Tuning the width of the top valence band of CdIn2Te4 (I-4): a search over isotropic strain

This entry records a search for the isotropic strain that brings the width of the top valence band of CdIn2Te4 (I-4) to 0.82 eV, with a tolerance of 0.01 eV. Each run uses PBEsol in the unnamed code. Results can only be obtained for 0, +0.75, +1.5, +2.25 and +3 %.

The first run, at 0 %, gives 1.03 eV. With the first result too high at an end of the range, only one side of the settings was left to try. Setting +0.75 % came next and yielded 0.96 eV. A linear estimate from the last two runs puts the target at roughly +2.25 %. The closest setting available is +2.25 %, and it gives 0.82 eV. The result is within the tolerance, and no further runs are needed.